The band gap of crystals that contain titanium and a search for a target value

We have 11 crystals that contain titanium to choose from. We want one with a band gap of 1.664 eV, give or take 0.070 eV. Each candidate is calculated in turn with PBE in CP2K.

Here is the formation energy of each candidate, as found in earlier calculations.

| candidate | structure | formation energy (eV/atom) |
|---|---|---|
| Ti4CrWN6 | C2/m | −1.3052 |
| Li2TiZnO4 | P-6m2 | −2.1755 |
| Hf3TiCN3 | P4mm | −1.6364 |
| Ba3Ti2PbO9 | Amm2 | −2.5918 |
| Ti5Nb | Cm | 0.0447 |
| Ti2MoN3 | Immm | −1.2747 |
| Hf2TiPb3O9 | P4/mmm | −2.4958 |
| Ba3ZrTi2O9 | P4/mmm | −3.1444 |
| TiCd2O4 | Pbam | −1.8572 |
| BaTi2PbO6 | Fm-3m | −2.6783 |
| ZrTiGe2 | P2/m | −0.5159 |

Earlier results for crystals that contain titanium show that those with a higher formation energy mostly have a smaller band gap. We use this to guide the choice. We start with ZrTiGe2. The result is 0.000 eV. We are below the target. So we look for a lower formation energy. Hf2TiPb3O9, at −2.4958 eV/atom, gives 1.645 eV. This is the crystal we were looking for.